For WC (WC type), we look for the biaxial strain in the (0001) plane giving a density of 14.950 g/cm³, accepting results within 0.060 g/cm³. The calculations use PBEsol in SIESTA. Only the settings -1.5, 0, +1.5 and +3 % are available for runs in this workflow.

The search begins with a run at 0 %. The result is 15.704 g/cm³. Because stretching a crystal usually lowers its density and the current value is too high, the workflow selects +1.5 % as the next setting. It returns 15.328 g/cm³.

The last two runs, joined by a straight line, point to about +3.0 %. Running at the nearest available setting, +3 %, gives 14.964 g/cm³. The result is close enough to 14.950 g/cm³, and the search stops here after three runs.